Which of 15 crystals of space group P3m1 has a mean nearest-neighbour distance of 2.208 Å, within 0.030 Å? To answer this, the mean nearest-neighbour distance is calculated candidate by candidate at the MACE-MPA-0 level using MACE 0.3.16. For each candidate, the mean atomic mass is available in advance and is shown below.

| candidate | mean atomic mass (u) |
|---|---|
| GaAl3As4 | 56 |
| WSiN2 | 60 |
| NaLiS2 | 24 |
| Hg4Te2SeS | 146 |
| Al2Cu2Ag2Au3 | 110 |
| CdHg2S3 | 102 |
| NbCrCN | 43 |
| Si20SnC3 | 30 |
| TaWCO | 98 |
| ScAl3In2N6 | 37 |
| MgZn3S4 | 44 |
| TaSi5C6 | 33 |
| Mg2Zn3CdSe6 | 69 |
| Cd2HgSeS2 | 95 |
| Ga2InN3 | 49 |

Previous results for crystals of space group P3m1 reveal a positive correlation: those with a higher mean atomic mass mostly exhibit a larger mean nearest-neighbour distance. This informs the order of evaluation.

We begin with Mg2Zn3CdSe6, for which the mean nearest-neighbour distance is 2.534 Å. With the value too high, a lower mean atomic mass is sought, and Si20SnC3 (30 u) is selected. It returns 2.195 Å. This crystal therefore meets the criterion of 2.208 Å, and the search concludes after two runs.